**Adjustment of strain along [100] under uniaxial stress toward a set volume per atom for Si2GeO6 (C222)**

This search sought the strain along [100] under uniaxial stress giving Si2GeO6 (C222) a volume per atom of 14.79 Å³, within 0.01 Å³. All runs used PBE+D3 with SIESTA. Runs were possible only at 0, +0.8, +1.6 and +2.4 %.

Run 1 was made at 0 % and gave 14.76 Å³. The value so far was too low. Since stretching a crystal usually gives it more volume, the next run used +1.6 %, which gave 14.83 Å³. A straight line through the two latest runs gave about +0.69 % for the target, so the next run was at +0.8 %, the closest available. It gave 14.80 Å³. As this lay within the tolerance, the search stopped here, having used three runs.